**Which of the crystals that contain silicon has the wanted maximum zone-centre phonon frequency without LO shift**

The task here is to find, among 15 crystals that contain silicon, a crystal whose maximum zone-centre phonon frequency without LO shift is 815.1 cm⁻¹ within 20.0 cm⁻¹. Each candidate is calculated in turn with GFN1-xTB in tblite 0.8.0. We begin from the bulk modulus of the candidates, taken from earlier calculations and given in the table that follows.

```
candidate          bulk modulus (GPa)
Si4SnC5 (R3m)                     200
Si2SnC5 (P3m1)                    211
Si7Sn (I-42m)                      86
TiSi5N8 (I-4)                     200
Si3Ge3Sn2 (Pm)                     74
Si4GePbN8 (F-43m)                 188
ZrSi3C4 (Amm2)                    173
Si5Ge5PbC (Cm)                     82
Si2GeSn (Pmm2)                     77
Si2GeSn5 (Cm)                      59
Si6SnC (R3m)                       98
Si5SnC6 (C2)                      195
Si7GeSn2 (Imm2)                    78
TiSi3C4 (R3m)                     191
Si4Ge5Sn (I-4)                     76
```

For crystals that contain silicon, earlier results indicate that the maximum zone-centre phonon frequency without LO shift is mostly higher where the bulk modulus is higher. The choice of candidates follows this trend. Our first calculation is for Si2GeSn5, and the result is 347.8 cm⁻¹. This is too low, so the next candidate should have a higher bulk modulus. We take Si4GePbN8, with a bulk modulus of 188 GPa, and obtain 803.7 cm⁻¹. Since the result falls within the tolerance, the search ends with this crystal.